To find the strain along [11-20] under uniaxial stress that brings the density of SiC (P3m1) to 3.196 g/cm³ within 0.007 g/cm³, a series of non-SCC DFTB calculations was run in DFTB+. Calculations are, however, available only at -3, -1.5, 0, +1.5 and +3 %, so the answer must be drawn from these settings alone.

At 0 %, the calculation yields 3.157 g/cm³. -3 % is the setting taken next. The reasoning is straightforward: the value is at present too low, and stretching a crystal usually lowers its density. At -3 % the calculation gives 3.227 g/cm³.

On a linear estimate, the target should be met at approximately -1.7 %. The closest setting on offer is -1.5 %, and there the result is 3.192 g/cm³. This agrees with the target of 3.196 g/cm³ to within the tolerance, and the search ends after three runs.